Dependence of the lattice parameter a of ZrN (rock salt) on pressure

Calculations with MACE-MPA-0 in MACE were used to find the pressure at which ZrN (rock salt) has a lattice parameter a of 4.56 Å, within 0.01 Å. The calculations are limited to 0, 4, 8 and 16 GPa.

A first calculation at 0 GPa yielded 4.61 Å. So far the result is too high. It is known that pressure usually shortens the lattice parameters. The search therefore moves to 8 GPa. There the value is 4.56 Å. This meets the tolerance. In total, the search required two runs.